To see where the band gap of CaPb2I6 (P3m1) comes to 2.29 eV within 0.01 eV, I varied the biaxial strain in the (0001) plane and calculated each case with PBE+D3(BJ) in Quantum ESPRESSO. Of all the settings, only -0.75, 0, +0.75 and +1.5 % are open to me for runs.

I started at 0 % and got 2.34 eV. Since the value was too high and one run says nothing about the direction, I checked +1.5 % too and found 2.29 eV. This is close enough to 2.29 eV, and the search ended with that run.